At which isotropic strain does the volume per atom of PbTe (rock salt) come to 32.5 Å³, within 0.3 Å³? We answer this with calculations using PBE in the unnamed code. We restrict the calculations to the settings -3, -0.5, 0 and +3 %, since the setup admits no others.

At 0 %, the first calculation yields 35.4 Å³.

The current value is too high. Since a stretched lattice has more volume per atom, the search moves to -3 %, which gives 32.4 Å³.

This lies within the tolerance, and the search ends after two runs.